**Finding the pressure that gives Ba2HfTiO6 (Fm-3m) the wanted volume per atom**

The task is to find out at which pressure the volume per atom of Ba2HfTiO6 (Fm-3m) equals 13.56 Å³, within 0.04 Å³, using calculations with PBE in VASP. Only the settings 0, 3, 6 and 12 GPa can be used for the runs, so we have to pick from this list.

Our first run is at 0 GPa. It gives 13.83 Å³.

The value so far is too high. Since pressure lowers the volume per atom, the next run uses 3 GPa, and it gives 13.58 Å³.

We have hit the target of 13.56 Å³ closely enough, so no more runs are needed. In total the search took two runs.